The aim of this search is the biaxial strain in the (0001) plane that brings the strain normal to the plane of MnCo2Pd2 (R3m) to 1.795 % within 0.200 %. All runs use PET-OMat-S in UPET 0.3.1. Runs are possible only at -2.4, -1.2, +1.2 and +2.4 %, so the answer has to come from these settings.

My first calculation was at −1.2 %. The result is 0.946 %.

The value so far was too low. Since a crystal that is stretched in a plane usually gets thinner across it, I moved to −2.4 %, on the side this points to, and obtained 1.748 %. With 1.748 % at −2.4 %, the target of 1.795 % is met. In all I made two runs.